Calculations with r2SCAN+D3(BJ) in the unnamed code are used to find the thickness of a film with (101) faces at which the band gap of BeO (P4_2/mnm) equals 6.160 eV within 0.010 eV. Only the settings 4.6, 7, 9.3 and 11.6 Å are available for calculation, and no values in between can be run.

The search begins at 9.3 Å, with a result of 6.246 eV.
That lies above the target. To find the direction, a second run is made at 4.6 Å, and it gives 5.996 eV.
The target lies between the results at 4.6 Å and 9.3 Å, so 7 Å comes next. It gives 6.164 eV.
Since the result is within the tolerance, the search ends.